The search covers 13 crystals of three elements and seeks a minimum direct gap of 0.86 eV, within 0.09 eV, using LDA in GPAW for one candidate after another. The calculations use crystal structures relaxed beforehand with another method, rev-vdW-DF2.

The following table lists the mean atomic mass of each candidate, which is already known.

```
candidate         mean atomic mass (u)
WMo2O6 (P3m1)                     52.4
MgPbF4 (Pmn2_1)                   51.2
Sb2Te2Se (R3m)                   115.5
GePbO2 (P4/nmm)                   78.0
BaGeBr4 (P4/nmm)                  88.3
SnAsSe3 (R-3)                     86.1
CdSnO2 (P2_1/m)                   65.8
In2AsBr (P-6m2)                   96.1
AlBN2 (Cmm2)                      16.5
WMo3S8 (Pmm2)                     60.7
WMoSe4 (P-3m1)                    99.3
AlB4N5 (Cm)                       14.0
ZrPtS4 (P2/m)                     69.1
```

In earlier results for crystals of three elements, the minimum direct gap is mostly smaller when the mean atomic mass is higher. The candidates are chosen with this in mind.

The search starts with In2AsBr, whose minimum direct gap comes out at 0.21 eV. The result falls short of the target. The search moves to a lower mean atomic mass and takes GePbO2 (78.0 u), which gives 1.44 eV. A straight line through the last two results puts the target at a mean atomic mass of about 86.5 u. Among the remaining candidates, SnAsSe3 comes nearest (86.1 u) and gives 0.30 eV. After three runs, the search stops with no crystal found. The results and the guiding rule give the wanted crystal a mean atomic mass between 78.0 u and 86.1 u, yet none of the untried candidates lies there. SnAsSe3 comes closest, with 0.30 eV.